## Control of the density of HfN (rock salt) by the share of Hf replaced by Sc

The density of HfN (rock salt) should reach 4.3 g/cm³, within 0.5 g/cm³. The share of Hf replaced by Sc needed for this is found from PBEsol calculations in VASP. Calculations are available only at the following settings: 0, 33.3, 66.7 and 100 %.

The run at 33.3 % comes first and gives 10.9 g/cm³.

The value is too high. With only one run the direction is unknown, so a second run follows at 0 %, giving 14.1 g/cm³.

The value moved away from the target, so the next setting is 66.7 %, on the opposite side. It yields 7.7 g/cm³.

The last step went the right way but not far enough, so the next run is at 100 %. It gives 4.4 g/cm³.

This is within the tolerance, which ends the search after four runs.